### The net spin moment per atom of crystals that contain tantalum and the choice of a candidate

One at a time, candidates from 12 crystals that contain tantalum are calculated with PBE in FLEUR until one shows a net spin moment per atom of 0.19 μB, within 0.02 μB.

Previous calculations provide the density of states near the Fermi level for all candidates.

\begin{tabular}{lr}
\hline
candidate & DOS within 0.2 eV of the Fermi level (states/eV per atom) \\
\hline
ScTaFe3Pt3 (P-4m2) & 0.6 \\
TaCrC2 (R-3m) & 0.5 \\
TaCoW (P3m1) & 1.2 \\
TaCrC2 (P4/mmm) & 0.5 \\
TaCo2 (cubic Laves) & 1.4 \\
Ca2TaFeO6 (P4/mmm) & 0.3 \\
TaMnN2 (P-6m2) & 0.5 \\
TaCo4W (F-43m) & 1.6 \\
TiTaCo (P3m1) & 1.4 \\
TaCoMo (P3m1) & 1.1 \\
TaFe3 (Fm-3m) & 0.5 \\
TaVGe2 (R-3m) & 1.1 \\
\hline
\end{tabular}

Earlier results for crystals that contain tantalum show that those with a higher density of states near the Fermi level mostly have a smaller net spin moment per atom. This relation guides the choice among the candidates. First, TaCrC2 (P4/mmm) is calculated. Its net spin moment per atom comes out as 0.55 μB. This is too high, so a crystal with a higher density of states near the Fermi level comes next: TaCoMo, with a density of states near the Fermi level of 1.1 states/eV per atom. It gives 0.68 μB. The value for TaCoMo departs from the target, which the rule of thumb did not predict. The density of states near the Fermi level is thus not all that counts, and the search proceeds. To bring the value down, a crystal with a higher density of states near the Fermi level is needed. TaCo4W, with 1.6 states/eV per atom, gives 0.18 μB. The result agrees with 0.19 μB within the tolerance, which identifies this crystal as the one sought.